**Crystals of space group R3: selection by transverse speed of sound**

Search across 9 crystals of space group R3. Target transverse speed of sound: 3.25 km/s ± 0.04 km/s. Each candidate is run with LDA in VASP 6.6.1.

Available beforehand: mean atomic mass for every candidate.

```
candidate   mean atomic mass (u)
ScAlBi2O6                  58.59
LuAl2GaO6                  39.47
AlGa2InO6                  37.72
MgHf2ZnO6                  54.27
ScAl2GaO6                  26.46
ScGaIn2O6                  44.03
LaScAlBiO6                 51.58
AlIn3O6                    46.74
Na2TaNbO6                  41.58
```

For crystals of space group R3, a higher mean atomic mass has mostly gone with a lower transverse speed of sound in earlier results. That trend steers the selection. LuAl2GaO6 is run first and gives 3.81 km/s. This is too high, so a crystal with a higher mean atomic mass comes next: AlIn3O6, whose mean atomic mass is 46.74 u. It gives 3.45 km/s. The last two points, joined by a straight line, reach the target at mean atomic mass ≈ 50.78 u. Next LaScAlBiO6 (51.58 u): 3.41 km/s. The result is above target, so MgHf2ZnO6, with a higher mean atomic mass of 54.27 u, is next. It gives 2.88 km/s. After four runs, the search stops here. The trend in the results and the search rule place the wanted mean atomic mass between 51.58 u and 54.27 u, and no untried crystal has a value there. The nearest was LaScAlBiO6's, at 3.41 km/s.